### A crystal with a set ionisation energy, sought among films with (101) faces

Using HSE06@PBE in GPAW, we calculate the ionisation energy of one candidate after another from 9 films with (101) faces until one comes within 0.200 eV of 7.199 eV. All structures had first been relaxed with r2SCAN, and the calculations were then done on them. The following table shows the band gap of the candidates, as found in earlier calculations.

| candidate | crystal structure | film | band gap (eV) |
|---|---|---|---|
| ZnIn2Se4(101) | I-42m | 5.1 Å | 2.187 |
| NaMgSb(101) | P4/nmm | 11.8 Å | 1.118 |
| MgF2(101) | rutile | 7.7 Å | 8.301 |
| PtS(101) | P4_2/mmc | 12.1 Å | 1.359 |
| NaReO4(101) | I4_1/a | 9.8 Å | 5.425 |
| TlS(101) | I4/mcm | 7.7 Å | 2.057 |
| GeO2(101) | rutile | 4.8 Å | 5.272 |
| ZnGa2S4(101) | I-42m | 9.3 Å | 3.202 |
| Bi2SeO2(101) | I4/mmm | 3.7 Å | 2.371 |

Since earlier results for films with (101) faces show the ionisation energy mostly to be higher when the band gap is larger, the candidates are chosen with this in mind. We start with GeO2(101). Its ionisation energy is 9.458 eV. Since the value exceeds the target, the next candidate should have a smaller band gap. This is Bi2SeO2(101), at 2.371 eV, which yields 5.602 eV. Assuming a straight line through the last two results gives an estimated band gap of 3.572 eV. Of the candidates still open, ZnGa2S4(101), with 3.202 eV, is closest. It gives 7.079 eV. This crystal is therefore the one we were looking for, and no further candidates need checking.